# Searching crystals that contain magnesium for a wanted effective electron mass

The task: find, among 9 crystals that contain magnesium, one with an effective electron mass of 0.33 mₑ, to within 0.01 mₑ. Each candidate is calculated separately with revPBE+D3 in SIESTA. From earlier calculations, the band gap of each candidate is known:

\begin{tabular}{lrr}
\hline
candidate & structure & band gap (eV) \\
\hline
Mg3Cd4HgSe8 & Pm & 1.210 \\
MgCd2Te2Se & P3m1 & 0.732 \\
Mg2CdHgI8 & Pm & 2.109 \\
Mg6ZnCdO8 & Cmmm & 1.944 \\
MgZn2Te2Se & P3m1 & 0.826 \\
MgSiO3 & R32 & 4.754 \\
Mg6ZnCdS8 & Cmmm & 1.219 \\
MgZnSi2O6 & R3 & 4.047 \\
Mg6Te2SeS3 & P31m & 2.286 \\
\hline
\end{tabular}

Earlier results for crystals that contain magnesium give a useful rule. A larger band gap mostly comes with a larger effective electron mass. So the band gap guides the choice.

For Mg2CdHgI8, the first candidate, the effective electron mass is 0.41 mₑ. Above the target. Next candidate: Mg3Cd4HgSe8, with a smaller band gap of 1.210 eV. Result: 0.12 mₑ. From a straight line through the two most recent points, a band gap of about 1.861 eV is expected to meet the target. Among those left, Mg6ZnCdO8 (1.944 eV) is nearest, and its result is 0.30 mₑ. The search ends here without a match. The results so far and the search rule place the wanted band gap between 1.944 eV and 2.109 eV. No untried candidate falls in that range. The closest result is that of Mg6ZnCdO8, at 0.30 mₑ.